We wanted to find the biaxial strain in the (0001) plane at which the minimum direct gap of Sc2AlGaO6 (R3) came to 3.702 eV, within 0.040 eV, and answered this with PBE calculations in VASP. Only 0, +1.2, +2.4 and +3.6 % were open to calculation, so the answer had to be chosen from among these values.

A first run was made at 0 %. It gave 4.495 eV. With the first run at the end of the available range and its result too high, every remaining candidate lay on one side. We took +1.2 % next and obtained 4.225 eV. According to a straight line through the two latest points, the target lay near +3.5 %. A run at +3.6 %, as close to this as possible, gave 3.684 eV. With the result inside the tolerance around the target of 3.702 eV, the search finished after three runs.